### Screening crystals that contain indium for a target formation energy

I ask which of 10 crystals that contain indium has a formation energy of −0.428 eV/atom, within 0.080 eV/atom, and calculate the formation energy for one candidate at a time with PBE+U in VASP 6.6.1.

For every candidate I already have the mean atomic mass, as the following table shows.

| candidate | mean atomic mass (u) |
|---|---|
| Mn2InAgO6 (C2/c) | 42.86 |
| SrCrInO4 (Pnma) | 45.49 |
| EuIn4Pd (Cmcm) | 119.61 |
| GdIn3Cu3 (Pmmn) | 98.91 |
| InFe6O8 (Fm-3m) | 38.53 |
| Gd7InFe4Ge12 (P4/m) | 96.27 |
| Gd2In9Ru5 (I4/mmm) | 115.83 |
| MnZnInO4 (Imma) | 42.73 |
| Eu2In8Pd (P4/mmm) | 120.81 |
| Ca3CrInO6 (R-3c) | 34.82 |

For crystals that contain indium, earlier results show that a higher formation energy mostly comes with a higher mean atomic mass. This guides my choice among the candidates.

The first candidate is Ca3CrInO6, and its formation energy comes out as −2.788 eV/atom. Since the result lies below the target, I choose a candidate with a higher mean atomic mass. It is Eu2In8Pd (120.81 u), and the result is −0.388 eV/atom. This crystal fits −0.428 eV/atom, and it ends the search after two runs.